### Finding a target band gap among crystals that contain tin

Task: which of 12 crystals that contain tin has a band gap of 4.18 eV, within 0.20 eV? We calculate the band gap with HSE06 in VASP 6.6.1, one candidate at a time. Structure relaxation was a separate step. It used another method, PBEsol. The table below lists the known mean atomic mass of each candidate.

| candidate | mean atomic mass (u) |
|---|---|
| Si4GeSn (Cm) | 50.61 |
| Ag2SnBr4Cl2 (I4/mmm) | 80.55 |
| Mg2TiSnO6 (R3) | 31.12 |
| SrCaTiSnO6 (P4mm) | 39.03 |
| Si2GeSnO8 (Pm) | 31.29 |
| GeSnTe2 (P4/mmm) | 111.63 |
| Ba2GeSnO6 (P4/mmm) | 56.20 |
| CaTi2SnO6 (Pmm2) | 35.05 |
| Zr2SnPb3O9 (Pm) | 71.12 |
| Li4Sn2SO5 (Cm) | 31.44 |
| HfSnO4 (Pmc2_1) | 60.20 |
| Si6GeSnO16 (C2/m) | 25.66 |

For crystals that contain tin, earlier results show that a higher mean atomic mass mostly goes with a smaller band gap. We use this to pick the next candidate.

The first candidate is Li4Sn2SO5. The calculation gives 3.46 eV. The result is too low. Next comes a crystal with a lower mean atomic mass. We take Si6GeSnO16 (25.66 u) and get 5.47 eV. A straight line through the last two results puts the target at a mean atomic mass of about 29.37 u. Of the crystals left, Mg2TiSnO6 comes nearest, with 31.12 u. It gives 4.80 eV. This is too high. So we pick a crystal with a higher mean atomic mass: Si2GeSnO8, with 31.29 u. It gives 4.20 eV. So this crystal is the one we wanted. We stop.